**Screening crystals of three elements for a target estimated Vickers hardness**

The target is an estimated Vickers hardness of 13.1 GPa within 0.4 GPa. Candidates are 13 crystals of three elements, calculated successively with PBEsol in the unnamed plane-wave code.

From earlier calculations, the candidates have the following volumes per atom:

```
candidate	structure	volume per atom (Å³)
GaIn3N4	P3m1	14.45
GaB2P3	P3m1	14.14
Al5AsN4	I-4	12.26
SiSn2N4	P2_1/m	14.41
Al7AsP6	Cm	20.78
InAlSb2	I-42d	31.70
Al2AsP	R3m	21.61
In6SbAs5	P3m1	29.25
Ga5Sb3P2	R3m	25.06
Al4As3P	P-43m	22.21
Si14GeSn	P-42m	20.94
AlIn4P5	R3m	24.35
GaBP2	R3m	15.63
```

Earlier results for crystals of three elements show that a larger volume per atom mostly goes with a lower estimated Vickers hardness, which guides the choice. The calculation begins with In6SbAs5 and yields 3.7 GPa. The result falls short of the target. Next is Al5AsN4, with a smaller volume per atom of 12.26 Å³, which yields 13.0 GPa. With this result, the crystal matching 13.1 GPa is found.